Using PBEsol in GPAW 26.7.0, we look for the thickness of a film with (110) faces that gives YAuSn (half-Heusler) a surface energy of 1.390 J/m², within 0.001 J/m². We are restricted to the settings 4.7, 7, 9.4 and 11.7 Å, since these are the only ones for which calculations can be run.

At 9.4 Å, the starting point, the result is 1.392 J/m². This is too high, and a single run does not tell us in which direction to move, so a second run is made at 4.7 Å. It gives 1.264 J/m². Since the target falls between the results at 4.7 Å and 9.4 Å, we choose 7 Å, which lies between them, and obtain 1.390 J/m². The result meets the target of 1.390 J/m² within the tolerance, which ends the search after three runs.